This entry looks for the share of Mg replaced by Sn at which MgZnSeS (P3m1) has a volume per atom of 26.057 Å³, within 0.300 Å³. The runs use PBE in the unnamed plane-wave code. Calculations can be run at 0, 33.3, 66.7 and 100 % and at no other settings.

The search starts at 100 %. The result there is 29.306 Å³.

The search began at the end of the range. That first value was too high. So the remaining settings all lie on one side. Next comes 66.7 %, which gives 26.077 Å³. The search ends here, after two runs. The result is within the tolerance.